Searching among crystals of space group P4/mmm for a given mean nearest-neighbour distance

Among 15 crystals of space group P4/mmm, one is sought whose mean nearest-neighbour distance equals 2.1695 Å to within 0.0200 Å. Candidates are calculated one by one with PBEsol in VASP 6.6.1. The candidates and their known mean atomic masses are listed here.

```
candidate,mean atomic mass (u)
Hf3CrN4,80.44
TiZnRh2,79.77
Ca2NbPbO6,47.63
Cs2CuSbBr6,93.05
La2Ti2SeO5,53.25
Al2RhMo,63.21
SrCaRu2O6,42.58
CsNaNb2O6,43.77
NiTc,77.85
CsAgF2,69.69
NbSeF2,52.47
TaP4,60.97
CuSe3,75.11
NbWGe4,94.54
TaW3,183.12
```

The choice is guided by earlier results for crystals of space group P4/mmm. In these, a higher mean atomic mass mostly accompanies a larger mean nearest-neighbour distance. The search starts with SrCaRu2O6, which gives 2.1002 Å. A value below the target calls for a higher mean atomic mass. The choice is La2Ti2SeO5, whose mean atomic mass is 53.25 u, and its result is 2.1683 Å. This is the crystal sought. The search ends after two runs.